# Pressure as a handle on the minimum direct gap of Si2N2O (Cmc2_1)

At which pressure does the minimum direct gap of Si2N2O (Cmc2_1) reach 5.87 eV, to within 0.05 eV? We answer this with PBEsol calculations in VASP. Runs are possible only at the following settings: 0, 4, 8 and 12 GPa.

The search begins with a run at 0 GPa, which gives 4.94 eV. Starting from an extreme setting gave a value that is too low. That leaves settings on one side only, and the next run, with 8 GPa, gives 5.55 eV. A linear estimate from the last two runs puts the target near 12.2 GPa. We run at 12 GPa, the closest setting available, and get 5.85 eV. The result lies within the tolerance, and the search is done after three runs.